Target elastic constant C44 in crystals of space group I4_1md

We look for an elastic constant C44 of 69.1 GPa, within 5.0 GPa, among 9 crystals of space group I4_1md. Each candidate gets its own MACE-MPA-0 calculation in MACE.

Earlier calculations give the mean nearest-neighbour distance for each candidate. The values are listed below.

```
candidate	mean nearest-neighbour distance (Å)
MnMoB2	2.0296
MoAs	2.5342
TaS	2.4975
HfGeO4	1.9297
WMoB2	2.0998
ReMoB2	2.0649
WAs	2.5431
NbN	2.2319
Ba2Te3	3.2119
```

Among crystals of space group I4_1md, those with a larger mean nearest-neighbour distance mostly have a lower elastic constant C44. We use this trend to choose the next candidate. For the first candidate, NbN, the elastic constant C44 is 157.8 GPa. This is too high. The next candidate should have a larger mean nearest-neighbour distance. WAs, at 2.5431 Å, gives 77.4 GPa. Too high. Next comes Ba2Te3, whose mean nearest-neighbour distance is larger at 3.2119 Å. Its result is 8.9 GPa. The search ends without a match. The results so far and the search rule place the wanted mean nearest-neighbour distance between 2.5431 Å and 3.2119 Å. None of the untried candidates falls in that range. The closest result was 77.4 GPa, for WAs.